Which biaxial strain in the (11-20) plane gives ZnS (P6_3mc) the wanted band gap

The question is at which biaxial strain in the (11-20) plane the band gap of ZnS (P6_3mc) reaches 2.601 eV, within 0.020 eV. I answered it with r2SCAN calculations in VASP. Settings other than -2.4, -1.2, 0, +1.2 and +2.4 % cannot be run.

The first run, at 0 %, gives 2.737 eV. That is too high, and one run does not show which way to go, so the second run is at +2.4 %. It gives 2.432 eV.

From a straight line through the last two points, the target falls at about +1.1 %. At +1.2 %, the nearest setting, the result is 2.590 eV. That is close enough to 2.601 eV, so no further runs are needed.